## Finding the biaxial strain in the (11-20) plane that gives CaSi2 (CdI2 type) a chosen volume per atom

Which biaxial strain in the (11-20) plane gives CaSi2 (CdI2 type) a volume per atom of 20.660 Å³, within 0.030 Å³? To find out, we calculate the volume per atom with PBEsol in VASP 6.6.1 at several settings. We can carry out runs at -2.25, -1.5, -0.75 and 0 % and at no other settings.

We begin at 0 % and obtain 20.885 Å³. So far the value is too high. Physics gives a clear hint here: stretching a crystal usually gives it more volume. Following that hint, we move to -1.5 % and obtain 20.466 Å³.

A straight line through the last two runs reaches the target at about -0.81 %. The nearest setting available is -0.75 %, which gives 20.665 Å³. This result lies within the tolerance, which completes the search.